## Among crystals of three elements, one crystal with the wanted maximum zone-centre phonon frequency without LO shift

The aim is to find, among 15 crystals of three elements, one with a maximum zone-centre phonon frequency without LO shift of 358 cm⁻¹ within 20 cm⁻¹. Candidates are calculated one at a time with SevenNet-0 in SevenNet. The table below lists the mean nearest-neighbour distance for each candidate, taken from earlier calculations.

| candidate | mean nearest-neighbour distance (Å) |
|---|---|
| TaCuW2 (P4mm) | 2.68 |
| PdPtSe2 (P-3m1) | 2.65 |
| ZnCdO2 (P3m1) | 2.05 |
| W2Si3Ge (C2/m) | 2.63 |
| LiScO2 (Pnma) | 2.02 |
| AlCuRh (Pmmm) | 2.50 |
| Sr2NF (R-3m) | 2.64 |
| ZrSi2C3 (P6_3mc) | 1.93 |
| In7Ni4Sb (R3m) | 2.66 |
| NiAuSn (I4/mmm) | 2.69 |
| NbVC (P2_1/m) | 2.08 |
| HfNbO4 (P-4m2) | 2.04 |
| Cu3AgO2 (R-3m) | 1.92 |
| Sr3YSi8 (R32) | 2.63 |
| TaNb3S8 (P2/m) | 2.40 |

Previous calculations on crystals of three elements show a tendency for the maximum zone-centre phonon frequency without LO shift to be lower when the mean nearest-neighbour distance is larger, and this informs the selection.

First, HfNbO4 is calculated, giving 553 cm⁻¹.

As the value is above the target, TaNb3S8 is tried next, having a larger mean nearest-neighbour distance (2.40 Å). It yields 423 cm⁻¹.

The value lies above the target. The next candidate has a larger mean nearest-neighbour distance: AlCuRh, at 2.50 Å, which gives 361 cm⁻¹.

This crystal fulfils the requirement. No further candidates are examined.